Our question is simple to state: what pressure brings the volume per atom of SrCaPI (Pmm2) to 42.109 Å³, to within 0.300 Å³? Calculations with optB88-vdW in Quantum ESPRESSO will tell us. Runs are available at 0, 1.5, 3 and 4.5 GPa and at no other settings.

Our starting point is 1.5 GPa, which gives 39.740 Å³. Our current value is too low. Because pressure lowers the volume per atom, the next run uses 0 GPa, and the result is 42.063 Å³. That result is close enough to 42.109 Å³, and we can stop.